This problem asks for the biaxial strain in the (001) plane that brings the minimum direct gap of Sr2ZrO4 (I4/mmm) to 3.65 eV, within 0.02 eV. Each run is a PBEsol calculation in GPAW 26.7.0. Only the settings -4.5, -3, -1.5 and 0 % are available for the runs.

Starting at 0 %, the calculation gives 3.27 eV.
The first run, at the extreme setting, gave a value that was too low, which leaves only one direction open. The run at -3 % comes next and yields 3.55 eV.
Taking the last two runs and assuming a straight line, the target is expected near -4.1 %. The nearest possible setting is -4.5 %, and it gives 3.66 eV.
The target is thus met within the tolerance, and the search concludes after three runs.